## Search among crystals that contain boron for a set volume per atom

There are 9 crystals that contain boron. We need one with a volume per atom of 13.273 Å³ within 0.700 Å³. Each candidate is run separately with PET-MAD-S 1.6 in UPET. Candidates and their known mean atomic mass:

| candidate | structure | mean atomic mass (u) |
|---|---|---|
| B4SbAsP2 | Cm | 37.7 |
| BPO4 | P1 | 17.6 |
| AlGaW2B2 | C2/m | 81.0 |
| In4B3P7 | R3m | 50.6 |
| Al3BSb4 | Amm2 | 72.3 |
| Al2InBSb4 | P3m1 | 83.3 |
| Al2InBN4 | P-42m | 29.5 |
| WMoB8 | C2/m | 36.6 |
| ZnHgSi2B4C2 | Pm | 38.9 |

Earlier results for crystals that contain boron show that a higher mean atomic mass mostly goes with a larger volume per atom. This guides the choice.

First candidate: BPO4. Its volume per atom is 9.984 Å³. Too low, so we look for a higher mean atomic mass. Al2InBN4 has 29.5 u. It gives 10.234 Å³. The result is below target. We move to a higher mean atomic mass and pick ZnHgSi2B4C2 (38.9 u). Result: 13.142 Å³. This is the crystal that was looked for. The search ends after three runs.